## Selection from crystals that contain indium by maximum zone-centre phonon frequency without LO shift

Which of 13 crystals that contain indium has a maximum zone-centre phonon frequency without LO shift of 625.73 cm⁻¹ within 30.00 cm⁻¹? To answer this, the maximum zone-centre phonon frequency without LO shift was calculated candidate by candidate using PET-OMAD-S+D3(BJ) in UPET. The mean nearest-neighbour distance of each candidate, taken from earlier calculations, is listed below.

```
candidate,mean nearest-neighbour distance (Å)
NaInW2O8 (P2),1.90
NaInCd2Se4 (I-42m),2.60
GaIn2P3 (Imm2),2.40
AlInO3 (R3m),1.93
AlIn2B3N6 (P-6),1.59
AlInCu2O4 (P-3m1),1.88
GaInSb2 (R3m),2.66
In2Cu2SeS3 (C2),2.32
YSc4InN6 (Cm),2.19
YSc2InN4 (I-4m2),2.22
ScInN2 (R-3m),2.24
AlGa3InN5 (Cm),1.98
Y2ScInN4 (P2/m),2.31
```

The choice of candidates relied on earlier results for crystals that contain indium, in which the maximum zone-centre phonon frequency without LO shift is mostly lower where the mean nearest-neighbour distance is larger.

The first candidate is AlInCu2O4, with a maximum zone-centre phonon frequency without LO shift of 760.20 cm⁻¹.

To lower the result, a candidate with a larger mean nearest-neighbour distance was selected: AlGa3InN5, with 1.98 Å. It gives 667.26 cm⁻¹.

Since the value exceeds the target, YSc4InN6 was taken next because of its larger mean nearest-neighbour distance of 2.19 Å. The result is 607.20 cm⁻¹.

With this result within the tolerance, the search is complete. It required three runs.